Which of these 11 crystals of space group I4/mmm has a volume per atom of 33.8 Å³, within 0.3 Å³? I calculated the volume per atom one candidate at a time with PBE in VASP. For reference, the mean atomic mass of each candidate, known beforehand:

```
candidate,mean atomic mass (u)
Tb2Cr6AsP4,64
Zr6Mn7Ga8Sn8,84
Pb5Te4S,158
Hf4Co4Ge7,97
V3Ag4Si6,58
Cu2BC2,32
Ti2V2Pt4B7,70
SmAl8Fe4,45
TiTaMo10,99
Mn3Al,48
Li2CuF3,22
```

The choice leans on earlier results for crystals of space group I4/mmm, where a higher mean atomic mass has mostly meant a larger volume per atom.

1. First candidate: TiTaMo10. Its volume per atom comes out at 16.0 Å³.
2. Too low. Going to a higher mean atomic mass, I picked Pb5Te4S (158 u), which gives 33.9 Å³.

This crystal fits the target of 33.8 Å³. The search ends here.